For CuBiTeSe (Pmc2_1), the biaxial strain in the (100) plane is varied until the density is within 0.010 g/cm³ of 6.215 g/cm³. All runs use revPBE in SIESTA. Calculations are available only at 0, +1, +2 and +3 %.

A first calculation at 0 % gives 6.396 g/cm³. Value so far: too high. Physically, stretching a crystal usually lowers its density. The search therefore moves to +1 %, with the result 6.310 g/cm³.

A straight line through the last two runs reaches the target at about +2.1 %. The nearest available setting is +2 %, which gives 6.214 g/cm³. The result matches 6.215 g/cm³ within the tolerance. The search ends after three runs.